**A computational search of crystals of two elements for a specified volume per atom**

Among 11 crystals of two elements, the aim is a volume per atom of 33.85 Å³ (tolerance 0.70 Å³). Candidates are calculated one by one using revPBE+D4 in GPAW. For all candidates, the mean atomic mass is available beforehand:

```
candidate           mean atomic mass (u)
GaN (wurtzite)                        42
SnO2 (rutile)                         50
CuI (zinc blende)                     95
ZrC (rock salt)                       52
CdTe (zinc blende)                   120
ZrN (rock salt)                       53
WS2 (P6_3/mmc)                        83
AlN (rock salt)                       20
PtSe2 (CdI2 type)                    118
SiC (wurtzite)                        20
ZrS (rock salt)                       62
```

Earlier results for crystals of two elements show that a higher mean atomic mass mostly goes with a larger volume per atom, which guides the choice of candidates.

Starting with SnO2, we obtain a volume per atom of 12.22 Å³. Since the value lies below the target, we choose PtSe2, a crystal with a higher mean atomic mass (118 u). It returns 19.38 Å³. This is too low, so a crystal with a higher mean atomic mass follows: CdTe, with 120 u. It gives 34.16 Å³. This crystal meets the target of 33.85 Å³ within the tolerance, so the search stops here.